Sought: one of 9 crystals of space group Cmc2_1 with a band gap of 1.20 eV, within 0.20 eV. Candidates are calculated one at a time with rSCAN in GPAW. The structures used here were relaxed with PBEsol in advance. The mean atomic mass of each candidate is already known:

| candidate | mean atomic mass (u) |
|---|---|
| Na2SiO3 | 20.3 |
| NaSi2N3 | 20.2 |
| LiSi2N3 | 17.5 |
| CsRbSe3 | 91.1 |
| Zn3Se2S | 64.4 |
| Cs2Se3 | 100.5 |
| SiSn2C3 | 50.3 |
| Rb2Se3 | 81.6 |
| Zr3N2O3 | 43.7 |

Among crystals of space group Cmc2_1, those with a higher mean atomic mass have mostly had a smaller band gap in earlier results, and the search uses this.

Na2SiO3 is calculated first and gives 4.54 eV. The value lies above the target, so Zn3Se2S is chosen for its higher mean atomic mass, 64.4 u. It yields 2.25 eV. Following a linear estimate, the target should lie at a mean atomic mass of about 84.6 u. No remaining crystal is closer to this than Rb2Se3, at 81.6 u. Its result is 0.89 eV. The three runs ended without a result for 1.20 eV. No untried candidate has a mean atomic mass between 64.4 u and 81.6 u, the range in which the results and the search rule place the wanted crystal. The closest was Rb2Se3, with 0.89 eV.